Task: find the biaxial strain in the (10-10) plane at which the density of Zr2Hf3CN4 (R3m) reaches 10.73 g/cm³, within 0.02 g/cm³. Calculations use MACE-MPA-0 in MACE 0.3.16. The run grid is fixed at -1, 0, +1 and +2 %. Points between these settings cannot be run.

Run 1 at 0 % gives 10.86 g/cm³.

Current result: too high. From physics, stretching a crystal usually lowers its density. So the search moves to +2 %. Result: 10.58 g/cm³.

A straight line through the last two runs reaches the target at about +0.9 %. The nearest available setting is +1 %. It gives 10.72 g/cm³.

The target was 10.73 g/cm³. This result is within the tolerance, so the search stops.